Calculations with PBE in VASP are used, one candidate at a time, to find which of 11 crystals of space group R3m that contain boron reaches a density of 10.3 g/cm³, allowing 0.1 g/cm³. The candidates are listed below together with their known mean atomic mass.

| candidate | mean atomic mass (u) |
|---|---|
| GaBSbP | 58.32 |
| B5P4N | 19.20 |
| Al2Ga2BP5 | 35.91 |
| AlBSb2 | 70.33 |
| In2B2SbAsN2 | 59.49 |
| YSc3BN5 | 30.46 |
| B2PN | 16.65 |
| Ga3B2Sb2P3 | 56.72 |
| AgBS2 | 45.70 |
| TaNb2WB4 | 74.23 |
| AlB6P7 | 22.05 |

Earlier results for crystals of space group R3m that contain boron point to a tendency for the density to be higher when the mean atomic mass is higher, and the search makes use of this.

The first candidate is AgBS2, with a calculated density of 4.5 g/cm³. As the result is too low, the search moves to a higher mean atomic mass and takes TaNb2WB4 (74.23 u), which comes out at 10.3 g/cm³. The result lies within the allowed deviation from the target, and this crystal ends the search.